The question here is at which biaxial strain in the (0001) plane the minimum direct gap of SiO2 (P3_121) reaches 6.225 eV, within 0.008 eV. We answer it with revPBE calculations in ABINIT 10.8.3. Before these calculations, the crystal structures had been relaxed with PBEsol. The set of settings that can be run is fixed to -2.4, -1.2, 0, +1.2 and +2.4 %.

Our first setting is 0 %, which gives 6.266 eV. We are above the target, but one run does not give us a slope. At +1.2 %, the next run gives 6.225 eV. Since the value is within the tolerance, the workflow stops at this point.